This section records a search for the share of O replaced by N at which the lattice parameter a of SiO2 (rutile) equals 4.1616 Å to within 0.0020 Å. All runs used LDA in VASP 6.6.1. Only the settings 0, 6.25, 12.5 and 25 % are open to calculation here.

The first run, at 25 %, gives 4.1983 Å. My first run used a setting at one end of the range, and its value came out too high. That leaves only the settings on one side, so I ran 12.5 % next. It gives 4.1821 Å. The last step went the right way but not far enough, so I ran 0 %, further on. It gives 4.1626 Å. I accepted this value, since it lies within the tolerance, and made no further runs.